Finding the pressure that gives TiRu (CsCl type) a target volume per atom

The question is which pressure brings the volume per atom of TiRu (CsCl type) to 14.44 Å³ within 0.02 Å³. I calculate this with SevenNet-l3i5 in SevenNet. Runs were possible only at 0, 2, 4 and 6 GPa, so the answer is limited to these settings.

I start at 0 GPa, which gives 14.67 Å³. Because pressure lowers the volume per atom and the current value is too high, the next setting to try is 2 GPa. It gives 14.55 Å³. The last two runs, joined by a straight line, point to about 3.8 GPa. I take 4 GPa as the nearest setting and obtain 14.43 Å³. With this, the search is done. The result is within the tolerance, and it took three runs.